**Mean nearest-neighbour distance of NiCuAg4Sn2 (Pm) as a function of biaxial strain in the (010) plane**

The aim is to find the biaxial strain in the (010) plane at which NiCuAg4Sn2 (Pm) has a mean nearest-neighbour distance of 2.7636 Å to within 0.0030 Å. Each run is a PBEsol calculation in VASP 6.6.1. The accessible settings are limited to -3.6, -2.4, -1.2 and 0 %.

A first calculation at 0 % returns 2.7709 Å. The value so far is too high. Since stretching a crystal usually moves its atoms apart, the next run uses -1.2 %, which gives 2.7638 Å. That matches the target of 2.7636 Å within the tolerance, and the search stops here.